The task: find the number of layers at which GeSe (Pnma) has a minimum direct gap of 0.902 eV, give or take 0.010 eV. Each trial is an LDA calculation run in CP2K. All crystal structures were first relaxed with rVV10, and the calculations were then done on those structures. Keep in mind that results can be obtained for 1, 2, 3 and 4 layers only, so those are the settings we can check.

At 3 layers, the first calculation gives 0.943 eV. The value is above the target, but a single run does not show the direction. A second run at 4 layers gives 0.897 eV. This meets the target of 0.902 eV within the tolerance, which took two runs in all.